The task is to find the biaxial strain in its plane that brings the film height of Hf3TiS8 (single layer) to 2.92 Å within 0.01 Å. I use PBEsol in the unnamed plane-wave code for each run. Runs are only possible at -2, -1, 0, +1 and +2 %.

A first run at 0 % yields 2.96 Å. Since the result is too high and a single run shows no direction, I add a run at +1 %. It yields 2.92 Å. The result lies within the tolerance, and I end the search.